The task is to find, among 9 chlorine-doped crystals, a crystal whose change in volume per atom lies within 0.1 % of 0.7 %. Candidates are calculated one after the other with PBEsol in the unnamed plane-wave code. Earlier calculations give the following distance to the site's neighbours for each of the candidates.

```
candidate   crystal structure                      defect  mean distance to neighbours (Å)
ScIn2Cu3O6               C2/m  Cl-doped, cell of 36 atoms                           2.1810
CaCu2O3                  Pmmn  Cl-doped, cell of 48 atoms                           2.1073
Hg4TeS3                 P-43m  Cl-doped, cell of 32 atoms                           2.8373
In2FeS4                spinel  Cl-doped, cell of 28 atoms                           2.3294
GeNi2O4                spinel  Cl-doped, cell of 56 atoms                           2.2612
Ga2CuAsSe2              I-4m2  Cl-doped, cell of 30 atoms                           2.5790
BeCd5Se3S3               P3m1  Cl-doped, cell of 48 atoms                           2.7231
Mg2Zn3Te5                 R3m  Cl-doped, cell of 40 atoms                           2.6879
ZnAg2GeSe4                I-4  Cl-doped, cell of 32 atoms                           2.6594
```

Since earlier results for chlorine-doped crystals show that those with a larger distance to the site's neighbours mostly have a smaller change in volume per atom, the distance to the site's neighbours of each candidate offered a guide to where its change in volume per atom would lie.

For the first candidate, Cl-doped Hg4TeS3, the calculated change in volume per atom is -0.3 %. This is below the target, and Cl-doped Ga2CuAsSe2 is chosen next for its smaller distance to the site's neighbours of 2.5790 Å. It yields 1.1 %. A straight line through the last two results puts the target at a distance to the site's neighbours of about 2.6528 Å. Of the candidates left, Cl-doped ZnAg2GeSe4 comes nearest (2.6594 Å), and it gives 0.7 %. The crystal therefore meets the condition, and no further candidates need to be checked.